### Which share of Si replaced by Fe gives WSi2 (I4/mmm) the density of states near the Fermi level we want

The task is to find the share of Si replaced by Fe at which WSi2 (I4/mmm) has a density of states near the Fermi level of 0.14 states/eV per atom, within 0.03 states/eV per atom. I use PBEsol calculations in VASP 6.6.1 for it. The available runs cover 0, 5.56, 10 and 25 %, with nothing in between.

My first run is at 5.56 %. It gives 0.31 states/eV per atom. The value is too high. With only one run I cannot tell the direction, so I try 10 % next and get 0.41 states/eV per atom.

The last step goes the wrong way, so I try 0 %, on the other side. It gives 0.13 states/eV per atom. This lies within the tolerance, so I stop the search.